At which biaxial strain in the (001) plane does the in-plane stress of C (diamond) come to −23.95 GPa, within 2.00 GPa? Calculations with PBE in GPAW answer this. Only the settings -2, -1, +1 and +2 % are available for this search.

Starting at +1 %, the calculation gives 11.05 GPa.
The value so far is too high. Since more stretching needs more tensile stress, the search moves to −1 %, which gives −11.91 GPa.
A straight line through the last two runs reaches the target at about −2.0 %. The nearest available setting is −2 %, and it gives −24.74 GPa.
This result is close enough to −23.95 GPa, and the search ends after three runs.